Which of 12 crystals of space group Cmmm that contain aluminium has a shear modulus of 67.1 GPa, within 4.0 GPa? The shear modulus is calculated for one candidate at a time with PET-OMat-S in UPET. Listed below is the formation energy for each candidate, as found in earlier calculations.

| candidate | formation energy (eV/atom) |
|---|---|
| Al2GaPtRu2 | -0.71 |
| YSc8AlN10 | -1.80 |
| Al8Ni5Cu2Ru | -0.56 |
| AlIn3Pt2 | -0.55 |
| Sc2AlInN4 | -1.12 |
| Al6CoRh5 | -0.99 |
| NbAl | -0.28 |
| Al4SbAs2P | -0.15 |
| TiAl2 | -0.44 |
| Al3Pt5 | -0.91 |
| CaYAl8 | -0.22 |
| Al6Co2Cu3Rh | -0.47 |

Earlier results for crystals of space group Cmmm that contain aluminium show that those with a higher formation energy mostly have a lower shear modulus. This guides the choice of candidates.

Starting with Al3Pt5, the calculation gives 79.8 GPa.

Since the result is too high, the next candidate has a higher formation energy. Al8Ni5Cu2Ru, with -0.56 eV/atom, gives 65.2 GPa.

That is close enough to 67.1 GPa, so the search stops after two runs.